## Setting the refractive index of SrSe (rock salt) by adjusting the share of Sr replaced by Ca

Using PBEsol as run in VASP, calculations are performed for SrSe (rock salt) at several values of the share of Sr replaced by Ca until its refractive index lies within 0.009 of 2.374. It should be kept in mind that the runs are restricted to the settings 0, 25, 75 and 100 %.

As a starting point, a run at 100 % yields 2.417. The search began at one of the two extreme settings, and the value obtained there was too high. This leaves only the settings on a single side as options, and 75 % was run next. It gave 2.396. Drawing a straight line through the last two runs places the target near 49 %. The closest setting that can be used is 25 %, and there the result is 2.351. Since the target of 2.374 falls between the results for 25 % and 75 %, and these are neighbouring settings, no setting in between is available to try. Neither result is within the tolerance, so the search stops here. The better of the two is 75 %, with 2.396, and interpolating linearly gives about 51 % as the point where the target would be met.

All runs described in this section appear in the following table, listed in the sequence in which they were made.

| share replaced (%) | long-wavelength refractive index |
|---|---|
| 100 | 2.417 |
| 75 | 2.396 |
| 25 | 2.351 |